A search was made for the biaxial strain in the (001) plane at which the mean nearest-neighbour distance of Zn3SeS2 (I-4m2) equals 2.3409 Å to within 0.0005 Å, using PBEsol as implemented in Quantum ESPRESSO. Calculations are available only at -1.5, -1, -0.5 and 0 %, so the search is confined to these settings.

Starting at 0 %, the calculation gives 2.3440 Å.

It is known that stretching a crystal usually moves its atoms apart. As the result so far was too high, the search continued with -0.5 %, yielding 2.3407 Å.

This lies within the tolerance, and the search ended there.

Interpolated between the runs, the setting for exactly 2.3409 Å lies at about -0.470 %.